### Matching a wanted change in volume per atom within bismuth-doped crystals

Goal: find, among 13 bismuth-doped crystals, one with a change in volume per atom of 3.8 % (±0.2 %). Each candidate is calculated in turn with PBE in Quantum ESPRESSO 7.5.

Here are the candidates with their distance to the site's neighbours, taken from earlier calculations:

```
candidate   crystal structure                      defect  mean distance to neighbours (Å)
PdPtS2                   Pmm2  Bi-doped, cell of 24 atoms                            2.723
SnP                     P-3m1  Bi-doped, cell of 36 atoms                            2.763
HfVO4                  Pmn2_1  Bi-doped, cell of 24 atoms                            2.323
Si5Ge                   P-3m1  Bi-doped, cell of 36 atoms                            2.660
Ti2CdNiO6                  R3  Bi-doped, cell of 40 atoms                            2.351
Cd4Te3Se                 P3m1  Bi-doped, cell of 32 atoms                            2.886
In2Pt            antifluorite  Bi-doped, cell of 24 atoms                            2.863
TiSiC2                    R3m  Bi-doped, cell of 28 atoms                            2.247
La3Sn              Cu3Au type  Bi-doped, cell of 32 atoms                            3.600
Pb3TeSe2                 C2/m  Bi-doped, cell of 30 atoms                            3.211
SnS2                    Fd-3m  Bi-doped, cell of 24 atoms                            2.758
Ge3N4                  P6_3/m  Bi-doped, cell of 28 atoms                            2.159
Sr3HfTi2O9             P4/mmm  Bi-doped, cell of 30 atoms                            2.785
```

Earlier results for bismuth-doped crystals show that a larger distance to the site's neighbours mostly goes with a smaller change in volume per atom, which guides the choice here. First up: Bi-doped La3Sn, giving 0.3 %. As the value fell short of the target, Bi-doped Cd4Te3Se, whose distance to the site's neighbours is smaller at 2.886 Å, was calculated next and gave 0.4 %. Too low. A smaller distance to the site's neighbours should help, so the next candidate is Bi-doped TiSiC2, with a distance to the site's neighbours of 2.247 Å. It gives 2.8 %. Fell short. Next, Bi-doped Ge3N4, whose distance to the site's neighbours is smaller at 2.159 Å, gives 4.2 %. Short answer: no hit. If the results so far and the search rule hold, the wanted crystal should have its distance to the site's neighbours between 2.159 Å and 2.247 Å, and the untried candidates all lie outside that range. Closest result: Bi-doped Ge3N4 with 4.2 %.